To establish the pressure that gives WMoSe6 (Pmma) a lattice parameter c of 5.81 Å, within 0.01 Å, a series of MACE-MPA-0+D3(BJ) calculations is run in MACE 0.3.16. Calculations are available only at 0, 0.5, 1 and 2 GPa.

A first calculation at 0 GPa yields 5.90 Å.

So far the result is too high. It is known that pressure usually shortens the lattice parameters. The search therefore moves to 0.5 GPa, and the result there is 5.85 Å.

On a linear estimate from the last two points, the target would be met at about 0.90 GPa. A run at 1 GPa, the nearest setting available, gives 5.80 Å.

This lies within the tolerance, and no further runs are required.